## How the thickness of a film with (100) faces sets the band gap of GeO2 (rutile)

Suppose we need the band gap of GeO2 (rutile) to be 2.092 eV, to within 0.040 eV. At which thickness of a film with (100) faces does that happen? Calculations with PBE in GPAW can tell us. Before these calculations, the crystal structures had been relaxed with PBEsol. You cannot pick any value you like here. Runs are possible at 4.4, 6.6, 8.9 and 11.1 Å, and at no other settings.

The first calculation, at 4.4 Å, gives 2.648 eV. The first run already used a setting at the end of the range, and its value came out too high. That leaves only the settings on one side of it, so the next run uses 6.6 Å. It gives 2.318 eV.

The last step went the right way but not far enough, so we go further, to 11.1 Å. This gives 1.934 eV. The target lies between the results at 6.6 Å and 11.1 Å, so the next run is at 8.9 Å, between the two. It gives 2.097 eV. Since this lies within the tolerance, no further runs are needed.